Step by step: setting the density of TiTaCo12W2 (Amm2) with the biaxial strain in the (001) plane

For TiTaCo12W2 (Amm2), we want to find the biaxial strain in the (001) plane at which the density comes to 12.02 g/cm³, within 0.03 g/cm³. We answer this with calculations using PBEsol in VASP 6.6.1. To answer this, we work with a short list of settings: -1.5, -0.75, 0, +0.75 and +1.5 %. No other settings can be used for the runs.

The search starts at 0 %, where the result is 12.09 g/cm³. Let us use what we know from physics. The current value is too high, and stretching a crystal usually lowers its density. That points us toward +1.5 %, and the calculation gives 11.83 g/cm³. The last two runs define a straight line, and that line reaches the target near +0.40 %. The closest setting on offer is +0.75 %. It gives 11.96 g/cm³. Between 0 % and +0.75 % there is no further setting to try, and the target of 12.02 g/cm³ falls between their results. Since neither lies within the tolerance, no setting matches. Of the two, +0.75 % comes closest, giving 11.96 g/cm³. Joining the two results by a straight line, we would reach the target at about +0.40 %.